Here's a search for the pressure at which CaCO3 (R-3c) has a minimum optical phonon frequency of 68.82 cm⁻¹ (tolerance 3.00 cm⁻¹). All runs are PBEsol, done in VASP 6.6.1. We can only run at 0, 2, 4 and 6 GPa, which means the closest match among those is the best we can report.

Starting at 6 GPa, the result is 45.23 cm⁻¹. Since the first run used an extreme setting and its value was too low, the search can only move one way from there. The next run, with 4 GPa, gave 68.36 cm⁻¹. That's within the tolerance, so the search is done.